We calculate the minimum direct gap of 12 crystals that contain nitrogen one after the other with WC in SIESTA 5.4.2, until a value lies within 0.1 eV of 1.0 eV. Crystal structures were taken from earlier PBE relaxations. The mean atomic mass of each candidate, known beforehand, is listed here.

```
candidate   structure  mean atomic mass (u)
Si2GeN4        P2_1/m                  26.4
ScGaIn2N4        P3m1                  50.0
SiGe5N8            Pm                  35.9
Ga3AlN4            Cm                  36.5
Sc2AlN3         P-3m1                  26.5
AlIn3N4          C2/m                  53.4
AlGaIn2N4          Pm                  47.8
Ge2N2O         Cmc2_1                  37.9
YAlBN3           P2_1                  28.1
Si2GeSn3N8         C2                  42.6
Al2GaInN4          Pm                  36.8
Al2GaSbN2        P2_1                  45.6
```

For crystals that contain nitrogen, earlier results indicate that the minimum direct gap is mostly smaller where the mean atomic mass is higher. The choice of candidates follows this trend. The first candidate is Ga3AlN4, with a minimum direct gap of 2.3 eV. Since the value is above the target, the next candidate has a higher mean atomic mass: AlGaIn2N4 at 47.8 u, giving 0.8 eV. A straight line through the last two results puts the target at a mean atomic mass of about 46.3 u. Of the remaining crystals, Al2GaSbN2 comes nearest (45.6 u) and gives 1.1 eV. This is the crystal the search was looking for.